Sought: a crystal among 15 crystals of space group Cm that contain nitrogen whose minimum direct gap is 1.737 eV, within 0.100 eV. The minimum direct gap is obtained with PBE in Quantum ESPRESSO, for one candidate at a time. For each candidate, the formation energy had already been calculated. These values are collected in the table below.

| candidate | formation energy (eV/atom) |
|---|---|
| Al2GaIn2N5 | -0.562 |
| ZrSiN2O | -1.719 |
| GaIn2BN4 | 0.066 |
| Al4Ga4P7N | -0.473 |
| Y2Al3GaN6 | -1.154 |
| AlGa4N5 | -0.635 |
| HfSiN2O | -1.776 |
| TiSiN2O | -1.703 |
| AlGaIn3N5 | -0.265 |
| CuAgN2O4 | -0.165 |
| HfGeSn2N4 | -0.314 |
| Sc2Ga3BN6 | -0.752 |
| AlGa4InN6 | -0.501 |
| Sc2AlGaIn2N6 | -0.803 |
| AlGa3InN5 | -0.500 |

For crystals of space group Cm that contain nitrogen, earlier results indicate that the minimum direct gap mostly falls as the formation energy rises. Candidates were therefore chosen on this basis. CuAgN2O4 is calculated first. A minimum direct gap of 1.596 eV is obtained. With the result too low, AlGaIn3N5 is taken next, as its formation energy of -0.265 eV/atom is lower. It gives 0.317 eV. For AlGaIn3N5, the value moves away from the target, which shows that the formation energy is not the only factor. The search is continued nonetheless. A crystal with a lower formation energy is required, as the last value is too low. Y2Al3GaN6, whose formation energy is -1.154 eV/atom, yields 2.288 eV. A straight line through the last two results puts the target at a formation energy of about -0.905 eV/atom. Of the remaining candidates, Sc2AlGaIn2N6 comes closest with -0.803 eV/atom, and it gives 1.662 eV. The target of 1.737 eV is matched within the tolerance by this crystal, and the search was closed after four runs.